The question here is which pressure brings the volume per atom of Ta2O5 (I4/mmm) to 17.85 Å³, within 0.05 Å³. I ran PBE in CP2K to find it. The available runs cover 0, 2.5, 5 and 7.5 GPa and nothing in between.

Starting at 5 GPa, I obtain 18.18 Å³. With the value too high, I used what is known from physics: pressure lowers the volume per atom. That pointed me to 7.5 GPa, and the run gave 17.88 Å³. That is close enough, so no further runs were needed.